The target is a minimum direct gap of 0.655 eV, within 0.100 eV. The candidates are 15 crystals that contain nitrogen. Each is calculated in turn with LDA in ABINIT. The crystal structures were relaxed beforehand with r2SCAN. For every candidate, the mean atomic mass is already known. It is listed below.

| candidate | mean atomic mass (u) |
|---|---|
| Zr3Si3N8 (R3) | 33.57 |
| In3BN4 (R-3m) | 51.41 |
| AlIn3N4 (Pm) | 53.43 |
| YIn5N6 (P-3m1) | 62.25 |
| Ti2CN4 (P-3m1) | 23.40 |
| Hf2CN4 (P-3m1) | 60.72 |
| Ti2N2O (I4/mmm) | 27.95 |
| YSc3In4N8 (P3m1) | 49.69 |
| Al2BN3 (P6_3mc) | 17.80 |
| YIn4N5 (I4/m) | 61.82 |
| Ga2InN3 (P6_3mc) | 49.38 |
| YAl4N5 (I4/m) | 26.69 |
| Sc2AlInN4 (Cmmm) | 35.97 |
| GaN (rock salt) | 41.87 |
| ScAlGa2N4 (Pm) | 33.43 |

Earlier results for crystals that contain nitrogen show a pattern. Those with a higher mean atomic mass mostly have a smaller minimum direct gap. This guides the choice.

GaN is calculated first. Its minimum direct gap is 2.830 eV. The value is too high. We choose YIn5N6, whose mean atomic mass is higher, at 62.25 u. It returns 0.418 eV. A linear estimate asks for a mean atomic mass of about 60.25 u. Of the remaining crystals, Hf2CN4 is nearest, with 60.72 u. This gives 2.666 eV. Too high. The next candidate needs a higher mean atomic mass. We take YIn4N5, at 61.82 u. The result is 0.752 eV. This crystal fits. The search is complete after four runs.